**Selection of a crystal by density from crystals of three elements**

The search concerns 13 crystals of three elements, of which one with a density of 5.17 g/cm³ (within 0.40 g/cm³) is wanted. Each density is calculated separately with MACE-MPA-0 in MACE. Each candidate is listed below with its mean atomic mass, known in advance.

```json
[
  {"candidate": "Ba4S3O", "structure": "Pm-3m", "mean atomic mass (u)": 83},
  {"candidate": "Hf2Nb3C5", "structure": "R-3m", "mean atomic mass (u)": 70},
  {"candidate": "Ni5PdGe3", "structure": "Amm2", "mean atomic mass (u)": 69},
  {"candidate": "MoSi3C4", "structure": "P3m1", "mean atomic mass (u)": 29},
  {"candidate": "InFe3Rh4", "structure": "Pmmm", "mean atomic mass (u)": 87},
  {"candidate": "MgSnO3", "structure": "Pnma", "mean atomic mass (u)": 38},
  {"candidate": "HfNbO4", "structure": "Pmmn", "mean atomic mass (u)": 56},
  {"candidate": "Ti3AlO6", "structure": "R3", "mean atomic mass (u)": 27},
  {"candidate": "ZrHf3O8", "structure": "C222", "mean atomic mass (u)": 63},
  {"candidate": "TaIr2Mo5", "structure": "P-4m2", "mean atomic mass (u)": 131},
  {"candidate": "TaWC2", "structure": "R-3m", "mean atomic mass (u)": 97},
  {"candidate": "MnCdTe2", "structure": "R-3m", "mean atomic mass (u)": 106},
  {"candidate": "YGa3O6", "structure": "R3", "mean atomic mass (u)": 39}
]
```

For crystals of three elements, a higher mean atomic mass has mostly been found together with a higher density. The next candidate is chosen on this basis.

A density of 9.85 g/cm³ is obtained for the first candidate, InFe3Rh4.

Since the target has been exceeded, YGa3O6 is chosen for its lower mean atomic mass of 39 u, and it gives 5.90 g/cm³.

With a straight line through the last two results, the target is placed at a mean atomic mass of about 30 u. Of the candidates left, MoSi3C4 is nearest, at 29 u, and the result is 4.28 g/cm³.

A mean atomic mass of about 34 u is estimated for the target by a straight line through the last two points. MgSnO3, with 38 u, comes nearest and yields 5.58 g/cm³.

The search ends without a match. The mean atomic mass of the wanted crystal is placed between 29 u and 38 u by the results so far and by the rule that guided the search. None of the candidates not yet tried lies in that range. Closest was MgSnO3, at 5.58 g/cm³.